**A screen of crystals of space group I-4 by minimum direct gap**

Among 9 crystals of space group I-4, one was sought with a minimum direct gap of 1.111 eV, within 0.080 eV. The PBEsol+D3 calculations, run in SIESTA, took one candidate at a time. Previous calculations supplied the starting point, namely the mean nearest-neighbour distance of each candidate, listed here.

<table>
<tr><th>candidate</th><th>mean nearest-neighbour distance (Å)</th></tr>
<tr><td>In2HgTe4</td><td>2.8054</td></tr>
<tr><td>Al2CdSe4</td><td>2.4441</td></tr>
<tr><td>BPO4</td><td>1.4837</td></tr>
<tr><td>In2HgS4</td><td>2.4924</td></tr>
<tr><td>Ga5Sb4P</td><td>2.5052</td></tr>
<tr><td>AlIn2BN4</td><td>1.7842</td></tr>
<tr><td>Mg5Te4Se</td><td>2.6773</td></tr>
<tr><td>ZnAl2Se4</td><td>2.4093</td></tr>
<tr><td>In2HgSe4</td><td>2.6169</td></tr>
</table>

Previous calculations on crystals of space group I-4 had shown a tendency for the minimum direct gap to be smaller when the mean nearest-neighbour distance was larger. That tendency guided which candidate came next. First came Ga5Sb4P, and its minimum direct gap turned out to be 0.335 eV. Since the value was below the target, ZnAl2Se4 was tried next, with a smaller mean nearest-neighbour distance of 2.4093 Å. The result was 2.317 eV. A linear estimate from the last two results pointed to a mean nearest-neighbour distance of roughly 2.4677 Å. The closest candidate left was Al2CdSe4 (2.4441 Å), which gave 2.143 eV. Too high, and the search moved to a larger mean nearest-neighbour distance, choosing In2HgS4 (2.4924 Å), which gave 1.103 eV. With that result, the search had found its crystal after four runs.